Finding the right density among crystals of three elements

The goal was to find, among 10 crystals of three elements, a crystal with a density of 3.478 g/cm³, give or take 0.400 g/cm³. Candidates were calculated one by one with PET-OMat-S in UPET 0.3.1.

Before the search, the mean atomic mass was on hand for all candidates:

| candidate | structure | mean atomic mass (u) |
|---|---|---|
| AlIn3N4 | R3m | 53.43 |
| InAuBi | half-Heusler | 173.59 |
| TaCo2Rh | P4/mmm | 100.43 |
| Al2SbP | P-4m2 | 51.67 |
| HfTaO4 | P-42_1m | 70.57 |
| Mn3Pt2Re3 | P-6m2 | 139.20 |
| BaSnO3 | R-3 | 60.81 |
| GdYN2 | P-6m2 | 68.54 |
| AlInAs2 | Pmc2_1 | 72.91 |
| Al5As4P | R3m | 46.56 |

The choice of candidates drew on a pattern seen earlier in crystals of three elements: where the mean atomic mass was higher, the density was mostly higher as well.

GdYN2 was calculated first. Its density came to 6.428 g/cm³. Too high, and the search moved to a lower mean atomic mass, choosing Al5As4P (46.56 u), which gave 3.363 g/cm³. With that result, the search had found its crystal after two runs.